Screening crystals of two elements for a given effective electron mass

Using PBEsol in SIESTA, the effective electron mass is calculated for candidates from a set of 12 crystals of two elements, one after another, until one reaches 0.63 mₑ within 0.04 mₑ. Before these calculations, the structures had been relaxed with PBE.

From earlier calculations, the minimum direct gap is known for every candidate. The values are shown below.

| candidate | minimum direct gap (eV) |
|---|---|
| Nb2O5 (C2/c) | 2.5 |
| GeO2 (Pnma) | 2.7 |
| Ta2O5 (Pmm2) | 2.5 |
| Ta2O5 (Pmmn) | 2.8 |
| ZrO2 (Pnma) | 4.1 |
| SiC11 (Cm) | 2.4 |
| SnO2 (Pa-3) | 0.4 |
| Si3N4 (P6_3/m) | 4.2 |
| Ta3N5 (Cmcm) | 1.4 |
| TeSe2 (P4_32_12) | 0.9 |
| Si13Ge (R3m) | 1.3 |
| Ta2O5 (Cm) | 3.0 |

In earlier results for crystals of two elements, those with a larger minimum direct gap mostly had a larger effective electron mass. The search relies on this trend when choosing candidates. The calculation for Ta3N5, the first candidate, gives 0.38 mₑ. Since the result is below the target, a crystal with a larger minimum direct gap is chosen next. This is SiC11, whose minimum direct gap is 2.4 eV, and its result is 0.62 mₑ. This crystal meets the target of 0.63 mₑ within the tolerance, and the search ends after two runs.